A target effective electron mass among crystals of three elements

The search looks among 13 crystals of three elements for one with an effective electron mass of 0.72 mₑ, within 0.03 mₑ. Each candidate is calculated in turn with PBEsol in GPAW. The table lists the candidates with their minimum direct gap. The values come from earlier calculations.

\begin{tabular}{lrr}
\hline
candidate & structure & minimum direct gap (eV) \\
\hline
LiInTe2 & I-42d & 1.478 \\
AlB3As4 & P-43m & 0.777 \\
CsNa2As & Heusler & 0.580 \\
CaIn2Se4 & I-4 & 1.708 \\
Cd4TeS3 & P-43m & 0.631 \\
ScCu3Se3 & R-3 & 0.821 \\
ScAsO4 & I-4 & 4.668 \\
SnSiO4 & F-43m & 2.976 \\
HfSiO4 & C2/c & 4.331 \\
YCuS2 & R-3m & 2.210 \\
MgZnSe2 & R-3m & 0.633 \\
H4NF & P6\_3mc & 6.558 \\
TlPbBr3 & I4/mcm & 1.716 \\
\hline
\end{tabular}

Earlier results for crystals of three elements suggest a rule. A larger minimum direct gap mostly comes with a larger effective electron mass. Candidates were chosen with this in mind.

First, TlPbBr3 is tried. It gives an effective electron mass of 0.21 mₑ. This falls short of the target. SnSiO4 is chosen next, since its minimum direct gap of 2.976 eV is larger. The result is 0.47 mₑ. By a linear estimate, the target lies at a minimum direct gap of about 4.188 eV. The nearest candidate left is HfSiO4 (4.331 eV). It gives 0.71 mₑ. This crystal is therefore the one sought.